# Share of P replaced by Sb required for a target mean nearest-neighbour distance of GaP (zinc blende)

The share of P replaced by Sb is sought at which GaP (zinc blende) has a mean nearest-neighbour distance of 2.5627 Å within 0.0300 Å. Each run is an LDA calculation in GPAW. The accessible settings are limited to 0, 25, 50, 75 and 100 %.

The first run, at 75 %, gives 2.4859 Å.

Since the result is too low and the direction is not yet known, a second run at 50 % follows, giving 2.4467 Å.

Turning to the other side, a run at 100 % gives 2.6178 Å.

The search ends without a match. Settings 75 % and 100 % are neighbours whose results bracket 2.5627 Å, yet both fall outside the tolerance. Closest is 100 %, at 2.6178 Å, and a straight line between the two results meets the target near 90 %.